PBE calculations in VASP are used to find at which share of Sb replaced by P the lattice parameter c of In4Sb3As (Amm2) equals 12.15 Å, within 0.08 Å. Calculations can be carried out only at the following settings: 0, 33.3, 66.7 and 100 %.

Starting at 33.3 %, the result is 12.67 Å. Too high so far. With only one run the direction is unknown, so 0 % is tried next and gives 13.02 Å. This moved away from the target, so 66.7 %, on the other side, is tried next and gives 12.39 Å. Drawing a straight line through the last two results points to about 92 %. At 100 %, the nearest setting available, the result is 12.01 Å. No setting meets the tolerance. The target of 12.15 Å lies between the results for 66.7 % and 100 %, which are neighbouring settings, but neither result is close enough. The closest is 100 %, with 12.01 Å. A straight line between the two results reaches the target at about 88 %.